Among 9 crystals of space group Pc, we look for one whose minimum direct gap is 0.71 eV, give or take 0.10 eV, using PBEsol in GPAW to calculate one candidate after another.

Earlier calculations give the mean nearest-neighbour distance of each candidate, as listed below.

| candidate | mean nearest-neighbour distance (Å) |
|---|---|
| ScTaO4 | 1.9982 |
| MgZnO2 | 1.9681 |
| CdPdP4 | 2.2794 |
| LuTaO4 | 1.9577 |
| ZnPdP4 | 2.2542 |
| HgPdP4 | 2.2869 |
| Li2ZnSnS4 | 2.3556 |
| MgZnSi2N4 | 1.8246 |
| ZrSnS4 | 2.5448 |

The search is guided by earlier results for crystals of space group Pc, in which a larger mean nearest-neighbour distance usually came with a smaller minimum direct gap.

First up is ScTaO4, which gives 3.05 eV. Since the result is too high, the search turns to Li2ZnSnS4, whose mean nearest-neighbour distance is larger at 2.3556 Å. Its result is 2.19 eV. The value is above the target, so the next choice is ZrSnS4, with a larger mean nearest-neighbour distance of 2.5448 Å, and it gives 0.72 eV. This is the crystal the search was looking for, found after three runs.